Among 8 crystals of space group I4mm that contain nitrogen, one with a density of 8.603 g/cm³ (tolerance 0.100 g/cm³) is sought. Candidates are calculated one by one using r2SCAN in the unnamed plane-wave code. The table below gives the mean atomic mass of every candidate, known in advance.

| candidate | mean atomic mass (u) |
|---|---|
| HfTaNbN3 | 82 |
| Zr2NbCN2 | 53 |
| YSc7In4N12 | 43 |
| HfTiSnN3 | 65 |
| HfNbVN3 | 61 |
| Ti2VCN2 | 31 |
| ZrHfAlN3 | 56 |
| ZrTi2N2O | 38 |

The choice of candidates follows a trend seen earlier for crystals of space group I4mm that contain nitrogen. Where the mean atomic mass is higher, the density is mostly higher as well. The first candidate is HfNbVN3. Its density comes out as 9.536 g/cm³. The value exceeds the target. Next is Zr2NbCN2, which has a lower mean atomic mass (53 u). Result: 7.327 g/cm³. A straight line through the two latest points meets the target near a mean atomic mass of 58 u, so ZrHfAlN3 (56 u) is chosen. Result: 8.612 g/cm³. This is the crystal that was looked for, and the search ends.